**Screening films with (100) faces for a target ionisation energy**

Target: an ionisation energy of 4.283 eV, within 0.200 eV. Candidates: 13 films with (100) faces. Method: r2SCAN+rVV10 in VASP, one candidate at a time. Before these calculations, all structures had been relaxed with PBE. Earlier calculations give the band gap of every candidate. The values are listed below.

| candidate | crystal structure | film | band gap (eV) |
|---|---|---|---|
| HfO2(100) | – | 10 Å, O at the surface | 4.685 |
| ZrO2(100) | P4_2/nmc | 5.4 Å | 3.111 |
| YScN2(100) | – | 8 Å, Y at the surface | 0.179 |
| ZrGeO4(100) | I-4m2 | 7.7 Å | 3.207 |
| Al5As2N3(100) | I-4m2 | 7.1 Å | 0.222 |
| Si3Pb2C5(100) | C2 | 15.0 Å | 1.052 |
| Sn3S2O4(100) | – | 7 Å, S at the surface | 0.609 |
| KMgSb(100) | P4/nmm | 19.4 Å | 1.432 |
| In3SbP2(100) | Imm2 | 8.7 Å | 1.331 |
| Tl2CdSnTe4(100) | I-42m | 13.0 Å | 1.095 |
| SiSnSeO3(100) | – | 9 Å, Se at the surface | 0.552 |
| Cs2Se3(100) | Cmc2_1 | 16.2 Å | 1.082 |
| TiSiO4(100) | Cmmm | 12.6 Å | 1.764 |

For films with (100) faces, earlier results link the two properties. Those with a larger band gap mostly have a higher ionisation energy. The next candidate is chosen on this basis.

First we calculate ZrGeO4(100). The ionisation energy is 6.941 eV. This is too high. So a crystal with a smaller band gap is next: Si3Pb2C5(100), with 1.052 eV. It gives 4.170 eV. This is the one that was looked for. The search stops after two runs.